The aim is to find the biaxial strain in the (0001) plane at which GaBSbP (P3m1) has a volume per atom of 19.56 Å³, to within 0.08 Å³. Calculations use PBEsol in VASP. Only the settings 0, +1.5, +3 and +4.5 % can be used.

The search begins at 0 %, which gives 19.00 Å³.

So far the value is too low. We know that stretching a crystal usually gives it more volume. The search therefore moves to +1.5 % and obtains 19.51 Å³.

This is within the tolerance, so the search ends.